The problem is to find which of 11 crystals that contain indium has a band gap of 3.3 eV, within 0.1 eV. The band gap is calculated with HSE03 in VASP 6.6.1, for one candidate at a time. It should be mentioned that the crystal structures had been relaxed with PBE before these values were calculated.

We have at our disposal the mean atomic mass of each candidate, listed in the table below.

\begin{tabular}{lrr}
\hline
candidate & structure & mean atomic mass (u) \\
\hline
TiIn3O6 & R3 & 49 \\
AlInSbAs & Pmm2 & 85 \\
GaIn3As4 & P-43m & 89 \\
AlGaIn2O6 & R3 & 42 \\
AlInO3 & R3c & 38 \\
AlIn2Sb2As & P3m1 & 96 \\
InN & wurtzite & 64 \\
InCuO2 & P4mm & 53 \\
InPS4 & I-4 & 46 \\
GaInCu2O4 & P-3m1 & 47 \\
YScInN3 & P3m1 & 48 \\
\hline
\end{tabular}

The choice is guided by a tendency seen in earlier results for crystals that contain indium: a higher mean atomic mass mostly goes with a smaller band gap.

The search starts at AlInO3, whose calculated band gap is 3.6 eV. This is too high, so a crystal with a higher mean atomic mass is taken next: AlGaIn2O6, with a mean atomic mass of 42 u. It gives 3.3 eV. The value is within the tolerance of the target, and this crystal is the one sought.